Which of 15 crystals that contain indium has a bulk modulus of 114.60 GPa (tolerance 5.00 GPa)? Candidates are evaluated sequentially with PBEsol in the unnamed code.

For each candidate, the volume per atom is available from earlier calculations and is given in the table below.

| candidate | volume per atom (Å³) |
|---|---|
| GaIn3P4 (Amm2) | 24.02 |
| In3SbAsP (Imm2) | 29.23 |
| In2CuAg (P-3m1) | 20.13 |
| AlIn2Fe3Co6 (Immm) | 12.21 |
| AlGa2InBiSbAs2 (Pm) | 27.69 |
| ScAl2InO6 (Cm) | 10.62 |
| In2CuRh (P4/mmm) | 16.30 |
| Al2GaInSb4 (Pmm2) | 30.25 |
| InCuAg2 (I-4m2) | 16.42 |
| In4SbP3 (Cm) | 27.49 |
| GaIn2P3 (Imm2) | 23.51 |
| AlGa2In3P6 (C222) | 22.68 |
| NaIn2 (P6/mmm) | 25.41 |
| Al5InN6 (Cm) | 11.21 |
| In2Rh (I4/mcm) | 19.54 |

The selection is guided by earlier results for crystals that contain indium: in these, the bulk modulus mostly falls as the volume per atom rises.

The first calculation, for AlGa2InBiSbAs2, yields 53.71 GPa. The result is too low. Next is a crystal with a smaller volume per atom: In2CuAg, with 20.13 Å³. It gives 76.69 GPa. The value falls short of the target. InCuAg2, whose volume per atom is smaller at 16.42 Å³, is calculated next. It gives 112.58 GPa. As this result lies within tolerance of the target value, this crystal is the one sought.